The question is which of 12 crystals that contain lithium reaches a maximum zone-centre phonon frequency without LO shift of 626 cm⁻¹, to within 20 cm⁻¹. Each candidate is calculated in turn using PBEsol in VASP. Earlier calculations give the following values of volume per atom for the candidates.

```
candidate             volume per atom (Å³)
LiAl3 (Cu3Au type)                    16.0
NaLiS (P4/nmm)                        17.2
Li2Pb (antifluorite)                  23.6
SrLi2Ta2O7 (I4/mmm)                   11.8
Cs2LiLuCl6 (Fm-3m)                    27.2
Li2SiTe3 (Imm2)                       28.7
LiRuP (P-62m)                         12.4
NaLiZrMoO6 (R3)                       11.6
Li3Au (Fm-3m)                         15.0
RbLi4La (P6/mmm)                      34.9
BaLi2S2 (P-3m1)                       22.0
LiAuF6 (R-3)                          12.4
```

Among crystals that contain lithium, a larger volume per atom has mostly come with a lower maximum zone-centre phonon frequency without LO shift in earlier results. The search used this to decide which candidate to try.

For the first candidate, BaLi2S2, the result is 396 cm⁻¹. This is too low, so a crystal with a smaller volume per atom is next: LiAuF6, whose volume per atom is 12.4 Å³. It gives 621 cm⁻¹. This crystal is therefore the one the search was looking for.